I tried to determine the biaxial strain in the (11-20) plane at which CdTe (wurtzite) reaches a volume per atom of 33.7 Å³, allowing a deviation of 0.1 Å³. All runs were done with bond-order in LAMMPS. I could only run the calculations at -2, -1, 0, +1 and +2 %.

I began with a run at 0 %, which gave 34.1 Å³.

The value so far was too high. Since stretching a crystal usually gives it more volume, I moved to -1 %, which gave 33.7 Å³.

Since this lies within the tolerance, I took it as the final result and stopped.